## The mean nearest-neighbour distance of WMoN2 (P6_3/mmc) as a function of biaxial strain in the (0001) plane, and where it hits the target

We look for the biaxial strain in the (0001) plane that brings the mean nearest-neighbour distance of WMoN2 (P6_3/mmc) to 2.1675 Å, within 0.0010 Å, calculating each setting with PBEsol in VASP. The settings available for the runs are -1.6, -0.8, 0, +0.8 and +1.6 %, and no others.

At 0 %, the first result is 2.1589 Å.

Our value is too low, and stretching a crystal usually moves its atoms apart. The search therefore moves to +0.8 %, where we get 2.1649 Å.

The value moved toward the target without reaching it, so we continue to +1.6 % and get 2.1711 Å.

Neither +0.8 % nor +1.6 % gives a result within the tolerance, although the target of 2.1675 Å lies between them and they are neighbours. The better of the two is +0.8 % with 2.1649 Å. A straight line through both results crosses the target near +1.14 %.